Search among 8 crystals that contain magnesium for a Debye temperature of 427.4 K, tolerance 20.0 K. Method: MACE-MPA-0 in MACE 0.3.16, one candidate per run. The table lists the mean nearest-neighbour distance for each candidate, from earlier calculations.

| candidate | structure | mean nearest-neighbour distance (Å) |
|---|---|---|
| LiMgH2 | P4/mmm | 2.03 |
| Mg2ZnHg3O6 | C2/m | 2.04 |
| Mg3FeS8 | R-3 | 2.25 |
| Mg2Ge | antifluorite | 2.77 |
| Mg3Ge2O7 | Cmc2_1 | 1.94 |
| CaMgH4 | P2_1/m | 2.04 |
| MgAg | CsCl type | 2.89 |
| Mg3Zn2CdSe6 | P3m1 | 2.56 |

The choice follows a trend seen in earlier results. For crystals that contain magnesium, those with a larger mean nearest-neighbour distance mostly have a lower Debye temperature. First candidate: LiMgH2. Its Debye temperature is 650.2 K. Too high. We choose Mg3Zn2CdSe6, with a larger mean nearest-neighbour distance of 2.56 Å. It gives 236.4 K. A linear estimate puts the target at about 2.32 Å in mean nearest-neighbour distance. The nearest candidate left is Mg3FeS8, with 2.25 Å. Result: 471.4 K. Search closed. Based on the results so far and the search rule, the target crystal should have a mean nearest-neighbour distance between 2.25 Å and 2.56 Å. No untried candidate falls in that range. The closest result was that of Mg3FeS8, at 471.4 K.